### Crystals of three elements screened by elastic constant C44

This search looked among 12 crystals of three elements for one with an elastic constant C44 of 47.5 GPa, within 3.0 GPa. Candidates were calculated one after another using PET-OMAD-S in UPET.

Before the search, the volume per atom of each candidate was already known from earlier calculations:

| candidate | structure | volume per atom (Å³) |
|---|---|---|
| Ga2InAs3 | I-4m2 | 24.501 |
| KNbS2 | P6_3/mmc | 19.524 |
| TaSiC2 | R3m | 12.198 |
| ScGaPd2 | Heusler | 15.572 |
| Cs2SeBr6 | Fm-3m | 33.762 |
| TiTaAg2 | P-6m2 | 16.733 |
| KLi2Sb | Heusler | 22.459 |
| La6MgZn | P4/mmm | 30.091 |
| RuMoN2 | P6_3/mmc | 9.720 |
| NbVN2 | P-6m2 | 9.578 |
| In4AsP3 | P-4m2 | 26.089 |
| CdCu4S5 | R3m | 18.165 |

In earlier results for crystals of three elements, those with a larger volume per atom mostly had a lower elastic constant C44, and this trend guided the search.

The search began with La6MgZn, whose elastic constant C44 came out as 12.5 GPa. The value fell short of the target, so the search moved to a smaller volume per atom, taking Ga2InAs3 (24.501 Å³). It gave 40.0 GPa. The straight line through the two latest results met the target at a volume per atom of about 22.976 Å³, and KLi2Sb, at 22.459 Å³, was the nearest candidate left. It gave 11.4 GPa. The result for KLi2Sb moved away from the target, against the rule of thumb, so the volume per atom was not all that mattered. The search continued. To raise the value, a smaller volume per atom was needed. CdCu4S5, with a volume per atom of 18.165 Å³, came next and gave 13.9 GPa. Being too low, this pointed to a crystal with a smaller volume per atom. The choice was TaSiC2, with 12.198 Å³, and it gave 56.1 GPa. A linear estimate from the last two results placed the target near a volume per atom of 13.414 Å³. The closest remaining candidate was ScGaPd2, at 15.572 Å³, which gave 46.4 GPa. The value was within the tolerance, so this crystal was taken as the result of the search.